At what biaxial strain in the (0001) plane does the density of InSbSe3 (R3m) reach 6.186 g/cm³, to within 0.010 g/cm³? This question is addressed here by calculations with MACE-MPA-0+D3(BJ) in MACE. The set of settings at which calculations were possible is limited to -1.5, -0.75, 0, +0.75 and +1.5 %.

The starting point is +1.5 %, for which the calculation returns 6.060 g/cm³. At this stage the result is too low. It is known that stretching a crystal usually lowers its density, and the search therefore moves to 0 %. This setting gives 6.155 g/cm³. On a linear estimate from the last two points, the target should be reached at roughly −0.49 %. At −0.75 %, the nearest setting available, the calculation gives 6.208 g/cm³. Between the adjacent settings −0.75 % and 0 % the result passes the target of 6.186 g/cm³, but neither lies within the tolerance. The nearest result is that of −0.75 %, namely 6.208 g/cm³. By linear interpolation, the target would be reached at about −0.44 %.